Screening of crystals of space group R3m for a given mean nearest-neighbour distance

This report covers a search among 13 crystals of space group R3m for a mean nearest-neighbour distance of 2.2354 Å within 0.0200 Å. Each candidate is calculated separately with PBE in VASP.

The table below gives the mean atomic mass of every candidate, known in advance.

```
candidate	mean atomic mass (u)
MnCdS2	58
AlGa3SbP3	56
Mg6HgTe7	89
Ni2PBr	57
Zr2Hf2C3N	74
KNbO3	36
Si9Sn	37
Ta4Si3	115
Si6SnPb	62
Al4As2PN	38
Hg7Se5S2	133
Ta3VWC5	84
Al2Ga2Sb3As	79
```

In earlier results for crystals of space group R3m, mean atomic masses and mean nearest-neighbour distances mostly moved in the same direction: a higher mean atomic mass, a larger mean nearest-neighbour distance. This trend guides the selection here.

MnCdS2 is calculated first and gives 2.4552 Å. This is too high, so a crystal with a lower mean atomic mass is next: KNbO3, with 36 u. It gives 2.0709 Å. A straight line through the last two results puts the target at a mean atomic mass of about 45 u. Of the remaining candidates, Al4As2PN (38 u) is nearest. It gives 2.2384 Å. The value agrees with 2.2354 Å within tolerance, which identifies this crystal as the one being searched for.